# Biaxial strain in the (001) plane and the volume per atom of TiAlAs (Fdd2)

Calculations with r2SCAN in VASP 6.6.1 were used to find at which biaxial strain in the (001) plane the volume per atom of TiAlAs (Fdd2) came to 16.009 Å³, within 0.050 Å³. The settings open to the runs were limited to 0, +1.2, +2.4 and +3.6 %.

The search began at 0 %, which gave 15.702 Å³. At this point the result was too low. It is known that stretching a crystal usually gives it more volume, so the search moved to +2.4 %. This gave 16.358 Å³. From the last two runs, a linear estimate placed the target near +1.1 %. The closest setting that could be used was +1.2 %, where the value was 16.028 Å³. Since this lay within the tolerance, the search was complete.